### A target density among crystals that contain nitrogen

We seek a crystal with a density of 9.372 g/cm³, within 0.400 g/cm³, among 12 crystals that contain nitrogen. Each candidate is calculated in turn with r2SCAN, using VASP.

The candidates and their known mean atomic masses are listed below.

\begin{tabular}{lrr}
\hline
candidate & structure & mean atomic mass (u) \\
\hline
CsN3 & I4/mcm & 44 \\
Hf2NbVN4 & Pmm2 & 70 \\
Li2SiN2 & I4/mmm & 14 \\
Hf2Ti2VN5 & C2/m & 57 \\
Hf5NbN6 & P-3m1 & 89 \\
B4P3N & P-43m & 19 \\
Ag3NO4 & P-43n & 50 \\
Y3Sc2GaN6 & P2/m & 43 \\
AlB3PN3 & Cm & 17 \\
Zr2HfMoN4 & C2/m & 64 \\
SiGe2Sn3N8 & Pm & 46 \\
Hf5InN6 & C2/m & 91 \\
\hline
\end{tabular}

Earlier work on crystals that contain nitrogen links the mean atomic mass to the density. Where the mean atomic mass is higher, the density is mostly higher as well. This guides the selection. The calculation begins with B4P3N and yields 3.075 g/cm³. The result is below the target. Moving to a higher mean atomic mass leads to Hf2Ti2VN5, whose mean atomic mass is 57 u. The calculation gives 9.244 g/cm³. This is the crystal that was looked for. No further candidate needs to be examined.